### Pressure needed for a chosen mean nearest-neighbour distance in FeNi (P4/mmm)

Target: a mean nearest-neighbour distance of 2.455 Å for FeNi (P4/mmm), within 0.002 Å. Setting: pressure. Method: PBEsol in VASP. The available settings are limited to 0, 3, 6 and 9 GPa.

At 6 GPa, the first result is 2.442 Å. The value so far is too low. Since pressure usually brings the atoms closer together, the next run uses 3 GPa, which gives 2.454 Å. That falls within tolerance, which finishes the search in two runs.